# Search over biaxial strain in the (10-10) plane for a chosen mean nearest-neighbour distance in Si4SnC5 (R3m)

Runs with PET-OMat-S in UPET are used to find the biaxial strain in the (10-10) plane at which Si4SnC5 (R3m) has a mean nearest-neighbour distance of 1.933 Å, to within 0.002 Å. Calculations are available only at the following settings: -1, 0, +1 and +2 %.

Starting at 0 %, the result is 1.908 Å. The next run uses +2 % and gives 1.934 Å. This choice follows from the value so far being too low, since stretching a crystal usually moves its atoms apart. This value is acceptable, being within the tolerance, and the search concludes with two runs in all.